Which of 13 crystals of space group P2/m that contain bromine has a band gap of 0.406 eV, to within 0.100 eV, is determined by calculating one candidate after another with PBE+D3(BJ) in VASP 6.6.1.

The formation energy of each candidate, known from earlier calculations, is listed in the following table.

| candidate | formation energy (eV/atom) |
|---|---|
| ZrTiAs2Br2 | −0.84 |
| MgZnBr4 | −1.37 |
| NbAlAs2Br2 | −0.34 |
| Sc2PBrCl2 | −1.54 |
| TaBiBr8 | −0.98 |
| AgSbBr4 | −0.69 |
| Mg2Br3Cl | −1.80 |
| TaSbBr8 | −0.93 |
| NbInP2Br2 | −0.21 |
| CaCdBr4 | −1.67 |
| GaCuBr4 | −0.73 |
| LiInI2Br2 | −1.17 |
| CuBiI2Br2 | −0.63 |

In earlier results for crystals of space group P2/m that contain bromine, the formation energy and the band gap mostly change in opposite directions. This relation, limited to crystals of space group P2/m that contain bromine, served as a guide in the search.

1. The search is started with LiInI2Br2, which gives 1.443 eV.
2. With the result above the target, ZrTiAs2Br2 is selected next for its higher formation energy of −0.84 eV/atom. This yields 0.000 eV.
3. A straight line through the last two results places the target at a formation energy of about −0.93 eV/atom. Of the remaining candidates, TaSbBr8 (−0.93 eV/atom) comes closest and gives 0.350 eV.

As this value lies within the tolerance of the target, the search among the crystals was concluded with this candidate.